For CaTiO3 (I4/mcm), the biaxial strain in the (001) plane is sought at which the in-plane stress equals −3.512 GPa within 0.700 GPa. The search uses PET-MAD-S 1.6 as implemented in UPET 0.3.1. Calculations can be run only at the following settings: -2, -1, +1 and +2 %.

The first run, at +1 %, gives 3.112 GPa. The value so far is too high. Since more stretching needs more tensile stress, the next setting lies on the side this indicates, and −2 % gives −7.012 GPa. On a linear estimate from the two most recent runs, the target lies near −1.0 %. A run at −1 %, the nearest available setting, gives −3.363 GPa. This falls within tolerance, so the search is complete after three runs.